Determination of the strain along [0001] under uniaxial stress that yields a prescribed density in ScMn2BiO6 (R3)

A sequence of runs with PBEsol in VASP is carried out to identify the strain along [0001] under uniaxial stress at which the density of ScMn2BiO6 (R3) equals 6.68 g/cm³ within 0.01 g/cm³. The settings considered here are restricted to 0, +1.2, +2.4 and +3.6 %.

The first run, at 0 %, yields 6.72 g/cm³. It is known that stretching a crystal usually lowers its density. With the current value too high, the calculation was therefore repeated at +1.2 %, which yielded 6.68 g/cm³. With this value, the target of 6.68 g/cm³ is met within the tolerance, so the search was ended after two runs.